**A crystal with a target band gap among crystals that contain sulfur**

A band gap of 1.1 eV, within 0.1 eV, is the target. The 9 candidates are crystals that contain sulfur, and each is calculated individually with WC in GPAW.

For all candidates, the mean atomic mass is known in advance. It is listed in the following table.

```
candidate	structure	mean atomic mass (u)
AlGaTeS2	Cc	57.7
CaZrS3	R32	45.5
CdZnS2	P6_3mc	60.5
Mg2SeS	R-3m	39.9
TaNbS8	P422	53.0
SnS2	Fd-3m	60.9
Ga2TeS	R-3m	74.8
Zn4TeSe2S	Pm	72.4
ZrSF2	P4/mmm	40.3
```

Earlier results for crystals that contain sulfur point to a relation between mean atomic mass and band gap. A higher mean atomic mass mostly comes with a smaller band gap. The search is guided by this relation.

The first candidate, Mg2SeS, gives 2.0 eV. Since the result lies above the target, a crystal with a higher mean atomic mass is taken next: AlGaTeS2, at 57.7 u, which gives 1.9 eV. The result is above the target. The next candidate, Ga2TeS, has a higher mean atomic mass of 74.8 u and gives 0.0 eV. A straight line through the last two points indicates a mean atomic mass of about 64.9 u, and SnS2, whose mean atomic mass of 60.9 u is the nearest among the rest, returns 1.1 eV. This crystal is therefore the one that was sought.